**Strain normal to the plane of MgZnCdO3 (P3m1) as a function of biaxial strain in the (11-20) plane**

Question: at which biaxial strain in the (11-20) plane does the strain normal to the plane of MgZnCdO3 (P3m1) reach −1.666 %, within 0.200 %? We answer this with PBEsol calculations in ABINIT. The list of possible settings is fixed: -2, -1, +1 and +2 %. Runs at other settings are not possible.

The first run, at −1 %, gives 0.917 %. The last result is too high. The relevant physics is that a crystal that is stretched in a plane usually gets thinner across it. +1 % lies on the side this suggests. Its result is −0.853 %.

Drawing a straight line through the last two results gives about +1.9 %. The next run is at +2 %, the nearest option. The result is −1.642 %. This value is close enough to the target of −1.666 %. The search took three runs.